This search varies the biaxial strain in the (010) plane for Bi7As3 (Cm). The target is a volume per atom of 31.707 Å³, give or take 0.060 Å³. The calculations use PBE in Quantum ESPRESSO. The runs are limited to -3, -2, -1 and 0 %.

At 0 %, the first run yields 32.560 Å³. The value so far is too high. We know that stretching a crystal usually gives it more volume. This points to -1 % as the next setting. It gives 32.126 Å³. A linear estimate from the last two runs points to about -2.0 %. We run at -2 %, the closest setting available. The result is 31.727 Å³. This is close enough to the target of 31.707 Å³. The search is complete.